For TiSiO4 (I-4), which biaxial strain in the (110) plane gives a band gap of 4.027 eV, within 0.002 eV? We answer this with calculations in ABINIT, using PBE. A run may be requested at -0.5, 0, +0.5 and +1 %, but not at any other setting.

A first calculation at 0 % yields 4.022 eV. This is below the target. With only one result, the direction is not yet known, so a second run at +0.5 % is needed. It yields 3.986 eV. The last step went the wrong way, so the next run is at -0.5 %, on the other side. It gives 4.027 eV. At -0.5 %, with 4.027 eV, the target of 4.027 eV is met. This took three runs.